The pressure is varied until the volume per atom of AlGa2AsP2 (P3m1), calculated with PBEsol in Quantum ESPRESSO, lies within 0.07 Å³ of 21.00 Å³. The choice is limited to 0, 2, 4 and 6 GPa, since runs are possible only there.

Starting at 4 GPa, the value is 20.09 Å³. The value so far is too low. Since pressure lowers the volume per atom, the next setting is 2 GPa, which gives 20.53 Å³. Through the last two results, a straight line meets the target at about -0.1 GPa, so the next run is at 0 GPa. It gives 21.02 Å³. This is within the tolerance, so the search ends after three runs.